# A search of crystals of four elements for a specified effective electron mass

The aim is to find which of 11 crystals of four elements has an effective electron mass of 0.84 mₑ within 0.03 mₑ. Calculations with GLLB-SC in GPAW treat the candidates one after the other. Before computing these values, we optimize the structures with PBE.

Earlier calculations give the following values of band gap for the candidates.

| candidate | structure | band gap (eV) |
|---|---|---|
| Zn2Cd4Te3Se3 | Cm | 1.09 |
| MgZn2CdSe4 | P-42m | 2.38 |
| BeCd2SeS2 | P3m1 | 2.08 |
| Ge4SnTe4S | Cm | 0.69 |
| Mg2Cd2TeSe3 | Pmm2 | 2.10 |
| TaNb2AsO10 | Pm | 3.16 |
| Zn2CdSe2S | Cm | 1.94 |
| NaLi3C2O6 | C2/m | 8.16 |
| NaInGeS4 | P6_3 | 2.49 |
| KScSn2O6 | Pmm2 | 3.61 |
| Zn5CdSe3S3 | P3m1 | 2.14 |

In earlier results for crystals of four elements, crystals with a larger band gap mostly show a larger effective electron mass. The search relies on this trend.

Our first calculation, for Zn2Cd4Te3Se3, gives 0.09 mₑ. A larger band gap should raise the result, so we calculate KScSn2O6, with 3.61 eV, and find 0.37 mₑ. A straight line through the last two results puts the target at a band gap of about 7.84 eV. Of the remaining candidates, NaLi3C2O6 comes closest (8.16 eV) and gives 0.83 mₑ. This makes it the crystal sought, and the search stops here.